This search fixes the biaxial strain in the (001) plane for which InTe (rock salt) reaches a density of states near the Fermi level of 0.450 states/eV per atom, give or take 0.004 states/eV per atom. Calculations: PBEsol, VASP. The setup allows runs at -3.6, -2.4, -1.2 and 0 % and at no other settings.

Starting point -3.6 %. Result: 0.348 states/eV per atom. The first run sits at an end of the available settings and comes out too low. That leaves settings on one side only. Next is -1.2 %, which gives 0.441 states/eV per atom. The trend is right but the step too small. We push on to 0 % and obtain 0.452 states/eV per atom. That is within the tolerance. The search takes three runs in total.

Below, every run from this note appears in the order of execution.

\begin{tabular}{lr}
\hline
strain (\%) & DOS within 0.2 eV of the Fermi level (states/eV per atom) \\
\hline
-3.6 & 0.348 \\
-1.2 & 0.441 \\
0 & 0.452 \\
\hline
\end{tabular}